My aim in this section is to find the pressure at which W3Mo5N8 (P-6m2) attains a mean nearest-neighbour distance of 2.142 Å, to within 0.001 Å. The calculations were done with PBEsol, using VASP 6.6.1. Calculations are available only at the following settings: 0, 2, 4 and 8 GPa.

The run at 0 GPa, with which I began, gives 2.149 Å. The search has so far produced a value that is too high. As pressure usually brings the atoms closer together, the setting to try next is 4 GPa. Its result is 2.142 Å. This lies within the tolerance of the target, so I end the search here, after two runs.